How to find the strain along [110] under uniaxial stress that gives GaAs (zinc blende) a wanted minimum optical phonon frequency

Our question is simple to state: what strain along [110] under uniaxial stress brings the minimum optical phonon frequency of GaAs (zinc blende) to 260 cm⁻¹, to within 1 cm⁻¹? Calculations with PBEsol in Quantum ESPRESSO will tell us. Runs are available at -2.4, -1.2, +1.2 and +2.4 % and at no other settings.

The first run, at +2.4 %, gives 256 cm⁻¹. The value from the first run, made at the end of the range, is too low. The remaining settings all lie on one side, so -1.2 % comes next. It yields 264 cm⁻¹. Drawing a straight line through the last two results, we expect the target near +0.6 %. We run at +1.2 %, the closest setting we can use, and get 260 cm⁻¹. This result is close enough to the target, so the search stops after three runs.